# Candidates for a given Debye temperature among crystals of space group R3m

It is to be found which of 10 crystals of space group R3m reaches a Debye temperature of 462 K to within 10 K. For this, SevenNet-l3i5 calculations in SevenNet 0.13.0 are run on one candidate at a time.

The mean atomic mass of each candidate is already known and is listed below.

```
candidate,mean atomic mass (u)
Mg2Zn3O5,32.5
Ta5NbFe7,106.8
Al2Cu2Pt,75.2
Zn7SeS6,52.1
GaCdBiTe,129.7
Tl3BiSe3,151.3
ScInCdO4,48.0
Sc2ZnO4,31.3
TiNbSiC,45.2
InCdSbSe,107.0
```

The selection is guided by a trend seen in earlier results for crystals of space group R3m: where the mean atomic mass is higher, the Debye temperature is mostly lower.

A first calculation was made for InCdSbSe, giving 162 K. The value is too low. The search moves to a lower mean atomic mass. For Sc2ZnO4, with 31.3 u, the result is 528 K. A straight line through the last two results puts the target at a mean atomic mass of about 45.0 u. Of the remaining candidates, TiNbSiC comes nearest (45.2 u), and it gave 492 K. From a straight line through the last two points, the target is expected at a mean atomic mass of about 56.8 u. The run was made for Zn7SeS6, whose mean atomic mass of 52.1 u is closest, giving 317 K. Since the result was too low, ScInCdO4 was chosen next for its lower mean atomic mass of 48.0 u. A value of 358 K was obtained. The search has been concluded without a match. On the basis of the results obtained so far and the rule used to guide the search, the wanted crystal is expected to have a mean atomic mass between 45.2 u and 48.0 u, but none of the untried candidates falls in that range. The closest result, 492 K, was obtained for TiNbSiC.